The aim is a lattice parameter b of 11.942 Å (tolerance 0.010 Å) for Na3Y3Se5S (Cm), to be reached by adjusting the pressure. All runs are carried out with Quantum ESPRESSO at the PBEsol level. Only the settings 0, 1, 2 and 4 GPa can be used for runs.

The first run, at 0 GPa, gives 12.182 Å. The current value being too high, the next setting is taken on the side indicated by the fact that pressure usually shortens the lattice parameters. At 2 GPa, 12.049 Å is found. A linear estimate from the last two results places the target near 3.6 GPa. The closest setting available is 4 GPa, which yields 11.939 Å. The tolerance is met, and no further runs are needed. In all, three runs were made.